# Finding the right pressure for a chosen lattice parameter a in LaFeO3 (cubic perovskite)

The question here is which pressure brings the lattice parameter a of LaFeO3 (cubic perovskite) to 3.771 Å, within 0.002 Å. We answer it with PBEsol calculations in VASP. Only 0, 1.5, 3 and 6 GPa are available as settings for the runs.

A first calculation at 0 GPa yields 3.807 Å. With the current value too high, we can use a simple physical fact. Pressure usually shortens the lattice parameters. Following this, the search moves to 1.5 GPa and obtains 3.797 Å.

A straight line through the last two runs reaches the target at about 5.4 GPa. The nearest available setting is 6 GPa, which gives 3.770 Å. With this result inside the tolerance, the search is complete after three runs.